At which strain along [1-100] under uniaxial stress does the transverse strain of SiC (P6_3mc) come to 0.180 %, to within 0.030 %? Calculations with Vashishta in LAMMPS 22 Jul 2025 are used to find out. Settings other than -1, -0.5, +0.5 and +1 % cannot be run.

The search starts at +1 %, with a result of -0.255 %. A crystal that is stretched in one direction usually shrinks across it, and the value so far is too low. The next run accordingly uses -0.5 % and yields 0.127 %.

Continuing in the same direction, a run at -1 % gives 0.256 %. Of the available settings, -1 % and -0.5 % are neighbours whose results lie on either side of the target of 0.180 %, both outside the tolerance. -0.5 % gives the closest value, 0.127 %. The target would be reached at about -0.71 % on a straight line between the two results.

The runs described above are listed below in the order in which they were performed.

```
strain (%)  transverse strain (%)
1                          -0.255
-0.5                        0.127
-1                          0.256
```